Calculations with PBE in VASP 6.6.1 are used to find at which thickness of a film with (010) faces the mean nearest-neighbour distance of Ta2AsP (Imm2) comes to 2.4626 Å, within 0.0040 Å. Runs could be performed at 3.4, 5.1, 6.8 and 8.6 Å and at no other settings.

The search begins at 8.6 Å, which gives 2.5345 Å. With the first run placed at the extreme end of the range and its result too high, the search could only move in one direction. 6.8 Å was therefore tried next, giving 2.5237 Å. The last step went the right way but not far enough, so the next run is at 5.1 Å, further on. It gives 2.5038 Å. Further along, at 3.4 Å, the value becomes 2.4633 Å, the previous step having been too short. The target is reached at 3.4 Å, which gives 2.4633 Å.